We ask which of 10 crystals that contain germanium has a density of 4.890 g/cm³, within 0.300 g/cm³, and calculate the density one candidate at a time with MACE-MPA-0+D3(BJ) in MACE 0.3.16.

Each candidate comes with a known mean atomic mass, listed below.

```
candidate   structure  mean atomic mass (u)
Hf3Ge3N4O6       Amm2                  56.6
SiGeN2O            Cc                  28.9
SiGeO4         C222_1                  27.5
HfGeO4          P-4m2                  52.5
TiMnIrGe        F-43m                  91.9
Ca2SiGeN4         I-4                  29.6
Si3GeS8         I-42m                  34.4
Ga8GeSnO16        P-1                  38.7
GeC3O8             C2                  19.7
PtRuSiGe         P2_1                  99.2
```

Earlier work on crystals that contain germanium shows the density mostly rising together with the mean atomic mass, so candidates with a higher mean atomic mass are expected to have a higher density.

Hf3Ge3N4O6 comes first and gives 7.478 g/cm³. Too high. The next candidate, Si3GeS8, has a lower mean atomic mass (34.4 u) and yields 2.749 g/cm³. A linear estimate from the last two results suggests a mean atomic mass of about 44.5 u. Among those left, Ga8GeSnO16 is nearest, at 38.7 u. Its result is 5.606 g/cm³. The search rule, applied to the results so far, puts the mean atomic mass of the wanted crystal between 34.4 u and 38.7 u. No remaining candidate has a mean atomic mass in that window, so the screening stops here. The nearest value comes from Ga8GeSnO16, with 5.606 g/cm³.